At which pressure does the volume per atom of Al3Ga3Bi2Sb3As (Cm) come to 27.27 Å³, to within 0.10 Å³? Calculations with PBE in GPAW 26.7.0 are used to answer this. Calculations are available only at the following settings: 0, 1.5, 3, 4.5 and 6 GPa.

A first calculation at 0 GPa returns 29.84 Å³. So far the result is too high. It is known that pressure lowers the volume per atom. The search therefore moves to 1.5 GPa, which yields 28.91 Å³.

The straight line defined by the last two runs meets the target at approximately 4.1 GPa. The next run is therefore made at 4.5 GPa, the nearest available setting, giving 27.50 Å³. Although the last step brought the value closer to the target, it was insufficient, and a run at 6 GPa, further along, follows. It yields 26.91 Å³. The search ends without a setting that satisfies the tolerance. The results for 4.5 GPa and 6 GPa, which are adjacent among the available settings, bracket the target of 27.27 Å³, yet both fall outside the tolerance. The nearest result is 27.50 Å³, at 4.5 GPa. A straight line between the two points meets the target at approximately 5.1 GPa.